Our task is to find, among 15 films with (100) faces, a crystal whose ionisation energy equals 3.23 eV within 0.20 eV. Calculations with PBE in Quantum ESPRESSO 7.5 are carried out for one candidate at a time. For each candidate, the mean nearest-neighbour distance has already been calculated. The table gives these values.

| candidate | crystal structure | film | mean nearest-neighbour distance (Å) |
|---|---|---|---|
| K4I2O(100) | I4/mmm | 5.4 Å | 2.843 |
| BaSn2PbO6(100) | I-42m | 11.7 Å | 2.166 |
| MgZnF4(100) | P-42_1m | 9.5 Å | 1.986 |
| Ag2IBr(100) | P4/nmm | 8.6 Å | 2.697 |
| Al4N3F3(100) | C2 | 8.2 Å | 1.858 |
| KAlBrF3(100) | – | 7 Å, Br at the surface | 1.999 |
| GeSnO4(100) | Pmn2_1 | 6.2 Å | 1.857 |
| Mg2SiSnN4(100) | I-4 | 4.7 Å | 1.905 |
| K5Ca2Bi3(100) | I4/mmm | 11.3 Å | 3.434 |
| Zn4CdTe5(100) | I-4m2 | 4.4 Å | 2.621 |
| Zn5TeSe4(100) | I-4m2 | 6.2 Å | 2.459 |
| LaCoSi(100) | P4/nmm | 4.1 Å | 2.307 |
| SiO2(100) | C222_1 | 8.8 Å | 1.605 |
| YClO(100) | P4/nmm | 3.9 Å | 2.404 |
| ZrTiO4(100) | Pmn2_1 | 7.9 Å | 1.863 |

Earlier results for films with (100) faces show that those with a larger mean nearest-neighbour distance mostly have a lower ionisation energy. This guides the choice of the next candidate. The first calculation, for Al4N3F3(100), yields an ionisation energy of 4.94 eV. The result exceeds the target. We therefore turn to LaCoSi(100), whose mean nearest-neighbour distance is larger at 2.307 Å, and obtain 3.07 eV. This meets the requirement, and the search is complete after two runs.